### Search among crystals that contain zirconium for a given shear modulus

This entry records a search among 16 crystals that contain zirconium for one with a shear modulus of 68 GPa, to within 7 GPa. Candidates are calculated one after another using PET-OMAD-S in UPET.

For each candidate, the formation energy is available from earlier work and is summarised here.

```
candidate,formation energy (eV/atom)
ZrTa3Si4 (Pm),-0.6502
ZrMoTe8 (P422),-0.3646
ZrHf3CN3 (Amm2),-1.7662
Zr5Hf (P6/mmm),-0.0181
MgZr2BrN3 (P4/mmm),-1.4833
ZrSiGeC (R3m),-0.0140
Zr3Hf2N5 (R-3m),-1.9687
Zr3TaSi2Ge2 (Fmmm),-0.5191
ZrVC2 (P4/mmm),-0.5477
ZrMo3N4 (P-3m1),-0.8155
ZrTiMo4N6 (P-3m1),-0.9317
ZrHfTi2N4 (Cmmm),-1.9112
Zr3Cu2Rh (Cmmm),-0.3389
ZrWSi2 (Pmmm),-0.2236
ZrHf2C3 (Immm),-0.9827
ZrTiC2 (Pmmn),-0.8683
```

Previous results for crystals that contain zirconium point to an opposing tendency, namely that a higher formation energy mostly accompanies a lower shear modulus. This informs the choice.

1. The first calculation, for ZrVC2, yielded 159 GPa.
2. The value lies above the target. The next calculation was for ZrSiGeC, which has a higher formation energy (-0.0140 eV/atom), and the result was 20 GPa.
3. Drawing a straight line through the previous two results pointed to a formation energy of about -0.1983 eV/atom. Among those left, ZrWSi2 (-0.2236 eV/atom) was closest. Its result was 68 GPa.

The result matches the target of 68 GPa, so this is the crystal that was looked for. The search took three runs.